Screening crystals that contain zinc for a specified minimum direct gap

Which of 8 crystals that contain zinc has a minimum direct gap of 1.769 eV, within 0.090 eV? To find out, the minimum direct gap was calculated for one candidate after another with MN12-SX in VASP. Before these calculations, the structures were relaxed using a different method, r2SCAN.

The mean atomic mass of each candidate is already known and is listed in the table below.

```
candidate   structure  mean atomic mass (u)
Zn2PN3         Cmc2_1                    34
TaZn2N3        Cmc2_1                    59
VZn2N3         Cmc2_1                    37
Zn3HgS4          P3m1                    66
Zn2CdTeSe2       P3m1                    88
MgZn2TeSe2       P3m1                    73
Zn2BeTeSe2       P3m1                    71
ZnCd2SeS2        Imm2                    72
```

The choice of candidates was guided by earlier results for crystals that contain zinc, in which a higher mean atomic mass is mostly accompanied by a smaller minimum direct gap.

The first candidate is TaZn2N3, and its minimum direct gap comes out as 3.620 eV. As this is too high, a crystal with a higher mean atomic mass was needed, and Zn2CdTeSe2, at 88 u, gives 0.708 eV. A linear estimate based on the last two results suggests a mean atomic mass of about 77 u. Of the remaining crystals, MgZn2TeSe2 (73 u) lies nearest to this, and its result is 1.444 eV. The last two results give a linear estimate of about 66 u for the mean atomic mass. Among those left, Zn3HgS4 comes nearest at 66 u, and its result is 1.761 eV. The result is within the tolerance of the target, which means this is the crystal being looked for. The search took four runs.